# Screening crystals that contain fluorine for a chosen minimum direct gap

Our task is to find, among 11 crystals that contain fluorine, a crystal with a minimum direct gap of 6.8 eV, within 0.3 eV. Each candidate is calculated in turn with PBEsol, using CP2K. The geometries entering these calculations come from a prior relaxation with r2SCAN.

The mean atomic mass of each candidate is known beforehand and is listed below.

```
candidate,structure,mean atomic mass (u)
BaZnF4,Cmc2_1,46.45
CaF2,Pnma,26.02
TlAsF6,R-3,49.16
NaLiMg2F6,Amm2,19.25
LiAsF6,R-3,24.48
BaCdSbF,P4/nmm,97.62
SrF2,fluorite,41.87
ZnF2,rutile,34.46
Ca2SF2,P-3m1,30.04
RbAsF6,R-3,34.30
FeF2,rutile,31.28
```

For crystals that contain fluorine, earlier results suggest that the mean atomic mass and the minimum direct gap tend to move in opposite directions: a higher mean atomic mass mostly comes with a smaller minimum direct gap. This helps us choose among the candidates.

1. The search opens with LiAsF6, whose calculated minimum direct gap is 5.6 eV.
2. To raise the result, a candidate with a lower mean atomic mass is selected: NaLiMg2F6 (19.25 u), giving 7.0 eV.

The result lies close enough to the target of 6.8 eV, and this crystal is therefore the one sought.